### Tuning the volume per atom of NaI (rock salt) by biaxial strain in the (111) plane

We seek the biaxial strain in the (111) plane that brings the volume per atom of NaI (rock salt) to 34.16 Å³. The tolerance is 0.04 Å³. Calculations use AM05 in VASP 6.6.1. Calculations are available only at -1, -0.5, 0, +0.5 and +1 %.

Run one uses +1 % and gives 34.55 Å³. The value so far is too high. Since stretching a crystal usually gives it more volume, the next run uses 0 %. It gives 34.16 Å³. It matches the target of 34.16 Å³ within the tolerance. No further runs are needed.